# Ge (P6_3/mmc): finding the biaxial strain in the (0001) plane that gives the wanted mean nearest-neighbour distance

For Ge (P6_3/mmc), which biaxial strain in the (0001) plane gives a mean nearest-neighbour distance of 2.4520 Å? A result within 0.0010 Å counts. We find out with Tersoff in LAMMPS. The calculations can be done at -2.4, -1.2, 0, +1.2 and +2.4 %. No other settings are available.

First run: at 0 %, we get 2.4494 Å.
With the value too low, we look to what we know: stretching a crystal usually moves its atoms apart. This points to +1.2 %, which gives 2.4518 Å.
This is close enough to the target of 2.4520 Å, and we stop after two runs.